Among 8 crystals of space group Fm-3m, a crystal with a density of states near the Fermi level of 0.739 states/eV per atom within 0.050 states/eV per atom is sought. The density of states near the Fermi level is calculated for one candidate at a time, with revPBE in VASP 6.6.1. For every candidate, the mean atomic mass is available in advance, as listed here.

\begin{tabular}{lr}
\hline
candidate & mean atomic mass (u) \\
\hline
CaLaTi2O6 & 37.1 \\
CaLaRu2O6 & 47.7 \\
Ni3Sn & 73.7 \\
Ni3Pt & 92.8 \\
Ni3Pd & 70.6 \\
Sr2OsGeO6 & 53.4 \\
Ni3Sb & 74.5 \\
CaLaTa2O6 & 63.7 \\
\hline
\end{tabular}

For crystals of space group Fm-3m, earlier results indicate that the density of states near the Fermi level is mostly higher where the mean atomic mass is higher. Candidates are chosen accordingly.

Calculation of the first candidate, CaLaTa2O6, yields 0.340 states/eV per atom. With the result too low, Ni3Sb is calculated next, as its mean atomic mass of 74.5 u is higher. The value obtained is 0.704 states/eV per atom. This result is close enough to 0.739 states/eV per atom, and the crystal is taken as the one sought. In total, two runs were made.